Which of 11 crystals of space group P6/mmm has a density of states near the Fermi level of 0.9 states/eV per atom, within 0.1 states/eV per atom? We calculate the density of states near the Fermi level for one candidate at a time. Each run uses WC in SIESTA.

The mean nearest-neighbour distance of each candidate was calculated earlier. The next table gives these values.

| candidate | mean nearest-neighbour distance (Å) |
|---|---|
| SrPd5 | 2.75 |
| YB2 | 2.16 |
| LuB2 | 2.11 |
| Ti | 2.67 |
| AlB2 | 1.96 |
| SrZn5 | 2.68 |
| HfNbB4 | 2.02 |
| LaCu2 | 2.68 |
| YZn3C2 | 2.35 |
| TiB2 | 1.96 |
| HfTiB4 | 2.00 |

Earlier results for crystals of space group P6/mmm show a trend. Those with a larger mean nearest-neighbour distance mostly have a higher density of states near the Fermi level. We use this to choose the next candidate.

The first calculation is for AlB2. It gives 0.1 states/eV per atom. The result is below the target. The next candidate should have a larger mean nearest-neighbour distance. We take SrPd5, whose mean nearest-neighbour distance is 2.75 Å. It gives 0.9 states/eV per atom. This crystal meets the tolerance. The search ends after two runs.